Which of the films that contain aluminium has the desired ionisation energy

The target is an ionisation energy of 5.45 eV, with a tolerance of 0.06 eV, and the candidates are 11 films that contain aluminium. Their ionisation energy is calculated one by one with PBE+D3 in VASP 6.6.1. Structural relaxation had been carried out with PBEsol before the properties were calculated.

The band gap of each candidate, known from earlier calculations, is listed in the table below.

```
candidate,crystal structure,film,band gap (eV)
Al3As2P(11-20),P3m1,4.0 Å,2.001
AlN(11-20),wurtzite,9.3 Å,2.985
AlGa2Sb3(010),Imm2,19.5 Å,0.512
AlGaBP3(010),Imm2,3.6 Å,1.258
GaAlN2(11-20),P3m1,4.7 Å,1.613
Al2B3P5(010),Cm,6.8 Å,0.741
Al2O3(11-20),R3m,9.0 Å,3.361
AlGaInSb3(100),Imm2,11.1 Å,0.486
AlBP2(11-20),R3m,5.3 Å,0.632
AlGaPN(11-20),P3m1,8.7 Å,0.839
AlInS3(11-20),R3c,12.6 Å,1.097
```

For films that contain aluminium, it is known from earlier results that the band gap and the ionisation energy mostly rise together: those with a larger band gap tend to have a higher ionisation energy. This served as a guide in choosing.

As a starting point, AlN(11-20) is calculated, giving an ionisation energy of 5.84 eV.

This is too high, so a crystal with a smaller band gap is tried next: Al3As2P(11-20), whose band gap is 2.001 eV. It gives 5.74 eV.

As this is above the target, the next candidate is GaAlN2(11-20), whose band gap of 1.613 eV is smaller. Its calculation yields 5.45 eV.

This crystal is therefore the one that was sought, found after three runs.